# Finding the biaxial strain in the (001) plane that gives CuAg2Sn (P2_1/m) a target mean nearest-neighbour distance

Here I determine, with PET-OMat-S calculations in UPET 0.3.1, the biaxial strain in the (001) plane at which CuAg2Sn (P2_1/m) has a mean nearest-neighbour distance of 2.7617 Å within 0.0020 Å. Runs were possible only at -2.4, -1.2, 0, +1.2 and +2.4 %, so the answer is limited to these settings.

I start at 0 %, which gives 2.7818 Å. So far the result is too high, and stretching a crystal usually moves its atoms apart. I therefore tried -1.2 % next and got 2.7710 Å. The last two runs, joined by a straight line, point to about -2.2 %. I take -2.4 % as the nearest setting and obtain 2.7631 Å. This falls within the tolerance, so I ended the search.